At which pressure does the change in volume per atom of Ag (fcc) reach −2.448 %, within 0.300 %? We answer this with calculations using PBEsol in VASP. Runs are available at 3, 6, 9 and 12 GPa and at no other settings.

Our starting point is 12 GPa, which gives −7.705 %. The value from the first run, made at the end of the range, is too low. The remaining settings all lie on one side, so 6 GPa comes next. It yields −4.355 %.

The straight line through our last two points crosses the target near 2.6 GPa. Running at 3 GPa, the closest setting, gives −2.333 %. This result is close enough to the target, so the search stops after three runs.